For Nb3Ru4Mo (Pmmm), the question is what pressure gives a lattice parameter a of 2.95 Å, within 0.01 Å. Runs at different settings were calculated in VASP 6.6.1 with PBEsol. Calculations can only be carried out at the following settings: 0, 5, 10 and 20 GPa.

The value at 20 GPa, the first setting tried, is 2.88 Å. Because pressure usually shortens the lattice parameters, and the value at this point is too low, it makes sense to move to 5 GPa. This run gave 2.93 Å. The last two results suggest, using a straight line, that the target lies at about −1.0 GPa. The run at 0 GPa, the nearest available setting, gives 2.95 Å. This result is close enough to the target of 2.95 Å, and the search stops after three runs.